Goal: find a crystal among 13 crystals of space group P3m1 that contain phosphorus with a maximum zone-centre phonon frequency without LO shift of 335.8 cm⁻¹ ± 20.0 cm⁻¹. Each candidate gets its own PET-OMAD-S run in UPET. Here is the bulk modulus for each candidate, taken from earlier calculations.

```
candidate  bulk modulus (GPa)
GaBPN                  159.74
Ga2BP3                  97.52
Al3BAs2P2               84.54
Al3GaP2N2              109.36
B3P2N                  198.16
GaIn2SbP2               55.66
AlIn3P4                 69.03
Al3P2N                  99.19
Al3Ga2BP6               86.70
Ga3P2N                  96.14
Ga5InP6                 74.72
In6AsPN4                92.63
Mg2HgAsP                60.06
```

For crystals of space group P3m1 that contain phosphorus, previous results show the maximum zone-centre phonon frequency without LO shift is mostly higher where the bulk modulus is higher. We use this to pick the next candidate.

First candidate: Ga2BP3. Its maximum zone-centre phonon frequency without LO shift comes out at 710.1 cm⁻¹. The result is above the target, so the next candidate should have a lower bulk modulus. GaIn2SbP2 has 55.66 GPa and comes out at 333.4 cm⁻¹. That matches the target of 335.8 cm⁻¹, and the search is done after two runs.